The aim was to find the thickness of a film with (101) faces that brings the ionisation energy of SiO2 (rutile) to 8.387 eV, within 0.006 eV. The calculations used HSE06@PBE in GPAW. Structural relaxation was carried out earlier with a separate method, PBEsol. Calculations are available only at 4.5, 6.8, 9 and 11.3 Å.

The initial run at 9 Å resulted in 8.402 eV.

The result exceeded the target. A second run at 6.8 Å was needed to see which way to move, and it gave 8.476 eV.

The last run moved away from the target, so we went to the opposite side, at 11.3 Å. This gave 8.387 eV.

This lies within the tolerance of the target value. No further runs are needed.